The question addressed is at which biaxial strain in the (0001) plane the strain normal to the plane of WMo3Te7Se (P3m1) comes to 0.375 %, within 0.080 %. It is answered with r2SCAN+rVV10 calculations in the unnamed code. Calculations can be carried out at -1.5, -0.75, +0.75 and +1.5 % and at no other settings.

A value of -0.376 % results from the initial run at +0.75 %. Because a crystal that is stretched in a plane usually gets thinner across it, and the value so far is too low, the search was moved to -0.75 %. A value of 0.379 % was found. This lies within the tolerance of the target, and the search is stopped here. An interpolation between the runs gives about -0.742 % for exactly 0.375 %.